# Among crystals of space group Imm2 that contain oxygen: finding a crystal with a given band gap

The task was to find a crystal with a band gap of 3.53 eV, within 0.08 eV, among 12 crystals of space group Imm2 that contain oxygen. Calculations used PBE in Quantum ESPRESSO 7.5, one crystal after another. Earlier work had computed the volume per atom for all candidates. The values follow.

```
candidate   volume per atom (Å³)
NbVO4                       18.1
BaHfAl2O6                   11.3
SrHfAl2O6                   10.6
YNbO4                       22.2
BaSrZr2O6                   14.7
BaTiSnPbO6                  15.2
LuYAl2O6                    10.2
YAl2InO6                    10.4
CaHfAl2O6                   10.2
LaScAl2O6                   10.5
MgHfAl2O6                    9.8
LaAl2BiO6                   11.1
```

For crystals of space group Imm2 that contain oxygen, earlier data linked volume per atom and band gap. A larger volume per atom mostly came with a smaller band gap. That guided which candidate we tried. First came BaTiSnPbO6. Its band gap was 2.51 eV. That was too low. So a crystal with a smaller volume per atom came next: BaHfAl2O6, with 11.3 Å³. It gave 3.94 eV. This was too high. We picked BaSrZr2O6, with a larger volume per atom of 14.7 Å³. The result was 3.48 eV. This was the crystal we were looking for. The search stopped.